Biaxial strain in the (010) plane and the volume per atom of Nb2W5 (C2/m)

At which biaxial strain in the (010) plane does the volume per atom of Nb2W5 (C2/m) reach 16.50 Å³, within 0.01 Å³? Calculations with PBE in SIESTA 5.4.2 answer this. Only the settings -1.5, -1, -0.5 and 0 % are available for runs.

First, a run at 0 %. It gives 16.68 Å³. The current result is too high. Because stretching a crystal usually gives it more volume, the search turned to −1 %, which gave 16.50 Å³. The value falls within the tolerance. The search took two runs in all.